Which biaxial strain in the (0001) plane gives Ta3Mo3C4 (P3m1) a mean nearest-neighbour distance of 2.1716 Å, within 0.0009 Å? Runs with PET-OMat-S in UPET 0.3.1 settle it. You can run the calculation at -0.8, 0, +0.8 and +1.6 %, but at no other setting.

Starting point: 0 %, giving 2.1599 Å.
The value so far is too low. Since stretching a crystal usually moves its atoms apart, the next setting is +0.8 %, which gives 2.1657 Å.
A straight line through the last two results points to roughly +1.61 %. We take +1.6 %, the nearest setting available, and get 2.1718 Å.
That meets the target 2.1716 Å within the tolerance. Search complete after three runs.

The following table gives every run described above, listed in the order of execution.

| strain (%) | mean nearest-neighbour distance (Å) |
|---|---|
| 0 | 2.1599 |
| 0.8 | 2.1657 |
| 1.6 | 2.1718 |